At which biaxial strain in the (001) plane does the mean nearest-neighbour distance of LiC (Immm) reach 1.7242 Å, within 0.0010 Å? Calculations with CHGNet 0.3.0+D3(BJ) in the chgnet package can answer this. Runs were possible at a fixed set of settings only. These were -2.4, -1.2, 0, +1.2 and +2.4 %.

We start at 0 %. The result is 1.7202 Å. The search tries +2.4 % next and gets 1.7344 Å. The reason for this choice is simple. The value was too low, and stretching a crystal usually moves its atoms apart. A linear estimate puts the target at roughly +0.7 %. We try +1.2 %, the nearest setting, and get 1.7272 Å. The best the search can offer is +1.2 %, with 1.7272 Å. It is not within the tolerance. The target of 1.7242 Å lies between the results for the neighbouring settings 0 % and +1.2 %. On a straight line between those results, it would be reached at about +0.7 %.

Here are all the runs from this search, in the order they were carried out.

| strain (%) | mean nearest-neighbour distance (Å) |
|---|---|
| 0 | 1.7202 |
| 2.4 | 1.7344 |
| 1.2 | 1.7272 |